# Finding the pressure at which CaHfAl2O6 (R32) has a given change in volume per atom

Exercise: at which pressure does the change in volume per atom of CaHfAl2O6 (R32) reach -2.497 %, within 0.200 %? We answer this with calculations using CHGNet 0.3.0+D3(BJ) in the chgnet package. The allowed settings are 2.5, 5, 7.5 and 10 GPa. We cannot run a calculation at any other setting.

We start at 2.5 GPa. The result is -1.207 %.

Step 2. The value from the first run is too high. That run used an end setting, so all remaining settings lie on one side of it. We take 5 GPa next. The result is -2.442 %. The result lies within the tolerance. We are done after two runs.